We look for the thickness of a film with (001) faces that brings the mean nearest-neighbour distance of NbC (rock salt) to 2.153 Å within 0.005 Å, calculating with SevenNet-0 in SevenNet. We can perform runs at 4.4, 8.9, 13.3 and 17.8 Å, but at no other settings.

At 8.9 Å, the starting point, the calculation gives 2.113 Å. The value is too low so far. To learn how it responds, the next run is at 4.4 Å, giving 2.094 Å. Since the step led away from the target, the direction is reversed and 13.3 Å is tried. It yields 2.154 Å. This value satisfies the tolerance, so the protocol stops at this point.